## Picking a crystal with a set effective electron mass from crystals of space group I4mm

To find a crystal among 11 crystals of space group I4mm with an effective electron mass of 0.421 mₑ (within 0.010 mₑ), I calculated candidates one at a time using PBEsol in the unnamed code.

For each candidate, the band gap is available from earlier calculations:

\begin{tabular}{lr}
\hline
candidate & band gap (eV) \\
\hline
YSc2In3N6 & 0.527 \\
Cs2PtClF5 & 2.422 \\
KNa2LiO2 & 1.710 \\
Ba4I2BrClF4 & 4.261 \\
Ac4Br3ClO4 & 4.028 \\
KNaMnF4 & 1.580 \\
ZrTiGe2O6 & 1.499 \\
Y2Bi3SbBr2O8 & 0.960 \\
Ba3SrZr2Hf2O12 & 3.325 \\
TaNbO5 & 1.290 \\
BaHf2PbO6 & 3.412 \\
\hline
\end{tabular}

To pick the next candidate, it helps that earlier results for crystals of space group I4mm show the effective electron mass mostly rising with the band gap: a larger band gap tends to mean a larger effective electron mass.

The first candidate is Y2Bi3SbBr2O8, and its effective electron mass comes out as 0.238 mₑ.

To bring the value up, ZrTiGe2O6 is next, as its band gap is larger (1.499 eV). The result is 0.428 mₑ.

Close enough: this is the crystal that was wanted.